In this search, the setting that changes is the biaxial strain in the (0001) plane, and the goal is an in-plane stress of 0.681 GPa for GaGe2SbTe5 (P3m1), within 0.100 GPa. All runs use rev-vdW-DF2 in VASP. Only the following settings can be computed: -2, -1, +1 and +2 %.

A first calculation at −2 % yields −1.497 GPa.

With the current result too low, physics offers a clear hint: more stretching needs more tensile stress. Following that hint, the search moves to +1 %, which gives 0.654 GPa. This result is within the tolerance, which brings the search to an end.